# Tuning the formation energy of In4BP5 (Cm) by share of In replaced by Al

We search for the share of In replaced by Al that brings the formation energy of In4BP5 (Cm) to -0.234 eV/atom. The tolerance is 0.020 eV/atom. All runs use r2SCAN in GPAW 26.7.0. Calculations can be done for 0, 25, 50, 75 and 100 % and for no other setting.

First run: at 50 %, the value is -0.390 eV/atom. The value is too low. With one point the direction is unclear. At 0 %, the second run gives -0.224 eV/atom. The tolerance is met, so the search ends. It took two runs in total. Exactly -0.234 eV/atom would fall at about 3.0 %, interpolated between the runs.